Finding the share of Ca replaced by Zn for a target volume per atom in CaTe (NiAs type)

We look for the share of Ca replaced by Zn that brings the volume per atom of CaTe (NiAs type) to 29.94 Å³ (tolerance 0.50 Å³), calculating with HSE12 in the unnamed plane-wave code. Settings available for runs: 0, 33.3, 50, 83.3 and 100 %. Intermediate values are not covered.

The first run, at 0 %, gives 32.78 Å³. 50 % is tried next and gives 28.43 Å³. It was the only direction left, because the first run used an extreme setting and its value was too high. A straight line through the last two runs reaches the target at about 33 %. The nearest available setting is 33.3 %, which gives 29.94 Å³. The result lies within the tolerance, and the search ends after three runs.